### Finding a crystal with a set formation energy among crystals that contain tantalum

Of 12 crystals that contain tantalum, we looked for one with a formation energy of -0.76 eV/atom to within 0.07 eV/atom, calculating the formation energy with LDA in GPAW for one candidate at a time.

Earlier calculations had given the mean nearest-neighbour distance for every candidate, as listed below.

| candidate | mean nearest-neighbour distance (Å) |
|---|---|
| TaS2 (R-3m) | 2.442 |
| Ta4Al11Pt (C222) | 2.657 |
| Ti2TaCo3 (P4/mmm) | 2.482 |
| TaMnAlCo (F-43m) | 2.525 |
| TaNbMoP3 (P-6) | 2.467 |
| Sr2ScTaO6 (P4/mmm) | 2.106 |
| ScTaN2 (P6_3/mmc) | 2.175 |
| TaW5 (P2/m) | 2.700 |
| TaPtSi (Pnma) | 2.450 |
| TaRuN (P4/nmm) | 2.093 |
| Ta3MnS6 (P6_3/mcm) | 2.315 |
| TaNbN2 (P2/m) | 2.143 |

The choice was guided by earlier results for crystals that contain tantalum: a larger mean nearest-neighbour distance mostly went with a higher formation energy.

The first candidate was TaS2, with a formation energy of -1.21 eV/atom. Since the result was too low, we chose TaMnAlCo, with a larger mean nearest-neighbour distance of 2.525 Å. It gave -0.43 eV/atom. Following a straight line through the last two points to a mean nearest-neighbour distance of about 2.490 Å, we chose Ti2TaCo3 (2.482 Å). The result was -0.38 eV/atom. For Ti2TaCo3, the value went the wrong way, which showed that the mean nearest-neighbour distance was not the only factor. We carried on. To bring the value down, we picked TaPtSi, with a smaller mean nearest-neighbour distance of 2.450 Å, and obtained -0.75 eV/atom. With this result the crystal was identified, and the search was complete.